Reaching a target band gap in GaAs (zinc blende) by varying the shear strain ε_xy

To find the shear strain ε_xy at which GaAs (zinc blende) has a band gap of 0.38 eV, within 0.02 eV, a series of PBEsol calculations was run in the unnamed plane-wave code. Runs can be performed at 0, +1.14, +1.43 and +2 %, and at no settings in between.

The search begins at 0 %, with a result of 0.42 eV.

The opening run sat at one end of the available settings, and the value it produced was too high. The remaining candidates all lie on one side, so +1.43 % comes next. Its result is 0.30 eV.

The runs at 0 % and +1.43 % lie on either side of the target, so +1.14 % is calculated next. This gives 0.32 eV.

Both neighbouring settings, 0 % and +1.14 %, miss the tolerance, although the target of 0.38 eV lies between their results. The search therefore reports 0 % as the closest, with 0.42 eV. Interpolating linearly between the two results gives an estimate of about +0.46 %.